To find out at which biaxial strain in the (110) plane the Drude plasma energy of In (I4/mmm) equals 10.645 eV within 0.005 eV, a series of PBEsol runs was made in the unnamed plane-wave code. Runs exist for 0, +0.5, +1 and +1.5 % and for no other settings.

Starting at 0 %, we get 10.731 eV. An extreme setting was tried first. The value there is too high. Only one direction is left open. Setting +0.5 % is run next. It yields 10.648 eV. That result is within the tolerance, which ends the search.